## Setting the lattice parameter a of CaF2 (fluorite) through control of share of F replaced by H

The question addressed here is at which share of F replaced by H the lattice parameter a of CaF2 (fluorite) equals 5.4242 Å to within 0.0030 Å. Calculations with HSE06 in VASP 6.6.1 are used to answer it. The available runs are restricted to the settings 0, 37.5, 50, 87.5 and 100 %.

At 87.5 %, the first run yields 5.4342 Å.

The value is too high, but one run alone does not indicate the direction of change, so a second run follows at 100 %, giving 5.4259 Å. With 5.4259 Å at 100 %, the target of 5.4242 Å is met. In total, two runs were needed.